Which pressure brings the change in volume per atom of BaSrHf2O6 (P4/mmm) to -5.139 % within 0.200 %? PBEsol runs in the unnamed plane-wave code decide it. Runs are possible only at 2.5, 5, 7.5 and 10 GPa.

The first setting, 2.5 GPa, gives -1.415 %. Value too high at the extreme setting of the first run. That leaves settings on one side only. Next: 7.5 GPa, giving -3.963 %. A straight line through the last two runs reaches the target near 9.8 GPa. The nearest available setting is 10 GPa, which gives -5.117 %. The target of -5.139 % is met within tolerance, so the search stops here.

The table lists each run in sequence.

| pressure (GPa) | change in volume (%) |
|---|---|
| 2.5 | -1.415 |
| 7.5 | -3.963 |
| 10 | -5.117 |